Here I determine, with rigid-ion Morse calculations in LAMMPS 22 Jul 2025, the pressure at which BaZrAl2O6 (P2_1/m) has a lattice parameter c of 5.369 Å within 0.002 Å. I could only run the calculations at 0, 1.5, 3 and 6 GPa.

The first run, at 0 GPa, gives 5.322 Å. The first run uses the setting at one end of the range and gives a value that is too low. Only settings on one side remain, so 1.5 GPa comes next. It gives 5.324 Å. The direction was right, the step too small. At 3 GPa, further on, I get 5.333 Å. Still short of the target, though on the right track, I continue to 6 GPa and obtain 5.368 Å. This result is within the tolerance, which ends the search after four runs.